Screening of crystals of four elements for a given band gap

This report covers a search among 10 crystals of four elements for a band gap of 1.71 eV within 0.10 eV. Each candidate is calculated separately with PBE+U in GPAW. All structures were first relaxed with r2SCAN and then used as input.

Candidates and their known mean atomic masses:

<table>
<tr><th>candidate</th><th>structure</th><th>mean atomic mass (u)</th></tr>
<tr><td>TaNbV2O10</td><td>Pm</td><td>38.3</td></tr>
<tr><td>InCuSn2O6</td><td>R3</td><td>51.2</td></tr>
<tr><td>CoH4Cl2O2</td><td>C2/m</td><td>18.4</td></tr>
<tr><td>ScTi2AgO6</td><td>I-42m</td><td>34.5</td></tr>
<tr><td>ScTi2CuO6</td><td>I-42m</td><td>30.0</td></tr>
<tr><td>InCuGe2O6</td><td>R3</td><td>42.0</td></tr>
<tr><td>ScTi2AuO6</td><td>I-42m</td><td>43.4</td></tr>
<tr><td>CuH4Cl2O2</td><td>C2/m</td><td>18.9</td></tr>
<tr><td>MgH4Cl2O2</td><td>C2/m</td><td>14.6</td></tr>
<tr><td>GaCuSiO4</td><td>Cc</td><td>32.2</td></tr>
</table>

Earlier results for crystals of four elements show that those with a higher mean atomic mass mostly have a smaller band gap. This guides the choice of candidates.

1. Run 1: TaNbV2O10, 1.38 eV.
2. This is too low, so a crystal with a lower mean atomic mass is next: ScTi2AgO6, with 34.5 u. It gives 1.55 eV.
3. Linear estimate from the last two points: mean atomic mass about 30.9 u. The closest remaining candidate is ScTi2CuO6, at 30.0 u, which yields 1.55 eV.
4. Too low. Moving to a lower mean atomic mass, CuH4Cl2O2 (18.9 u) is calculated and yields 1.68 eV.

The value agrees with 1.71 eV within tolerance, which identifies this crystal as the one being searched for.